**Finding the biaxial strain in its plane that sets the band gap of PtSnSe4 (single layer)**

At which biaxial strain in its plane does the band gap of PtSnSe4 (single layer) reach 0.90 eV, within 0.02 eV? Calculations with PBEsol in GPAW answer this. The structures used here were relaxed with PBE before these calculations were made. Only the values -3, -1.5, 0, +1.5 and +3 % can be sampled in the calculations.

A first run at -3 % yields 0.63 eV. Run one used the outermost setting, and the value came out too low. The remaining settings are all on one side. The search moved to -1.5 %. This run gave 0.72 eV. From a straight line through the last two points, the target lies at about +1.5 %. The run at +1.5 % gives 0.89 eV. At +1.5 %, the value is 0.89 eV. This meets the target of 0.90 eV. The search took three runs.

Below is the full list of runs, in the order in which they were made.

```json
[
  {"strain (%)": -3, "band gap (eV)": 0.63},
  {"strain (%)": -1.5, "band gap (eV)": 0.72},
  {"strain (%)": 1.5, "band gap (eV)": 0.89}
]
```